### Pressure as a handle on the minimum direct gap of NaLi3C2O6 (C2/m)

We look for the pressure at which NaLi3C2O6 (C2/m) has a minimum direct gap of 8.155 eV, within 0.030 eV, using GLLB-SC in GPAW 26.7.0. The crystal structures were relaxed beforehand with PBE. We can run the calculations at 0, 4, 8 and 12 GPa, and at no other settings.

The search begins with a run at 12 GPa, which gives 7.551 eV. An extreme setting was used first, and the result was too low. The remaining candidates all lie on one side of it. Next is 8 GPa, with a result of 7.704 eV. The step helped but did not go far enough. At 4 GPa, further along, the result is 8.002 eV. That moved toward the target but not far enough. The next run, at 0 GPa, gives 8.165 eV. This is within the tolerance, so the search ends here. Interpolation between the runs gives about 0.25 GPa for exactly 8.155 eV.